This study addressed the pressure required for a lattice parameter b of 2.657 Å in B6AsN5 (Cm), within 0.002 Å. The lattice parameter b was calculated with r2SCAN using VASP. Only the settings 0, 4, 8 and 12 GPa were available for the calculations.

At 8 GPa, the initial run resulted in 2.668 Å. The next step followed from the fact that pressure usually shortens the lattice parameters. Given that the value so far was too high, 12 GPa was evaluated and produced 2.657 Å. This met the target of 2.657 Å within the tolerance, completing the search after two runs.